The question was which of 14 crystals that contain silicon had a density of 1.99 g/cm³, within 0.20 g/cm³. I calculated the density for one candidate at a time with PBEsol in VASP.

The mean atomic mass of each candidate was already known and is listed below.

```
candidate	mean atomic mass (u)
EuIn2SiGe (P4mm)	96.5
SiO2 (P6_322)	20.0
CaNi2Si (P6_3/mmc)	46.4
Ti2NiSi6 (Immm)	35.9
Si2GeC2 (R3m)	30.6
Ni2CuSi (Heusler)	52.3
VCo2Si6 (P-3m1)	37.5
HfNbSiC (P4/mmm)	77.9
Si3Ge5Sn2 (Imm2)	68.5
VSiGe (F222)	50.6
ZrHf3Si4Ge4 (C222)	85.8
LaSi (Pnma)	83.5
Pd2Si (Pnma)	80.3
TiTaSi (P-62m)	85.6
```

Earlier results for crystals that contain silicon showed that those with a higher mean atomic mass mostly had a higher density, so I used that to guide the choice.

First I calculated TiTaSi. Its density was 9.24 g/cm³.

The result was above the target, so the next candidate needed a lower mean atomic mass. I chose Si2GeC2 (30.6 u), which gave 4.10 g/cm³.

That was too high, so I took a crystal with a lower mean atomic mass next: SiO2, with a mean atomic mass of 20.0 u. It gave 2.08 g/cm³.

With this crystal inside the tolerance, the search was complete after three runs.